## How the biaxial strain in the (010) plane sets the strain normal to the plane of CaZn3O4 (Amm2)

Our target is a strain normal to the plane of 1.189 % for CaZn3O4 (Amm2), within 0.200 %, and the setting to vary is the biaxial strain in the (010) plane. Each run is a MACE-MPA-0+D3(BJ) calculation in MACE 0.3.16. Only certain settings are open to the calculations here, namely -2, -1, +1 and +2 %.

We begin at +1 %, which yields -1.206 %. At this point the value is too low. It is well established that a crystal that is stretched in a plane usually gets thinner across it, so -2 % is the sensible next step. It gives 2.456 %. Drawing a straight line through the two most recent results puts the target near -1.0 %. We run at -1 %, the closest setting on offer, and get 1.227 %. That is within the tolerance, so the search stops here.